For Sc2AlGa3N6 (P31m), the share of N replaced by P is to be found at which the volume per atom equals 13.49 Å³ to within 0.50 Å³. The question is answered by calculations with PBEsol, using VASP. No settings other than 0, 16.7, 50, 83.3 and 100 % were considered in the calculations.

First, a run at 50 % is performed, giving 15.92 Å³. The value is too high. Since one run does not show which way to go, a second run is made at 83.3 %. It gives 20.04 Å³. By a linear estimate from the last two runs, the target lies at about 30 %. The run is made at the nearest available setting, 16.7 %, and gives 13.25 Å³. The target 13.49 Å³ is thereby reached within the tolerance, and no further runs were made.